NiCu (WC type): pressure for a specified mean nearest-neighbour distance

The pressure that brings the mean nearest-neighbour distance of NiCu (WC type) to 2.485 Å ± 0.002 Å is sought, using EAM in LAMMPS 22 Jul 2025. Permitted settings for the runs are 0, 2.5, 5 and 7.5 GPa. Intermediate values are not available.

Run 1 is at 0 GPa: 2.511 Å. The value is too high. Since pressure usually brings the atoms closer together, the next run uses 5 GPa, which gives 2.485 Å. The target is met within the tolerance, which ends the search.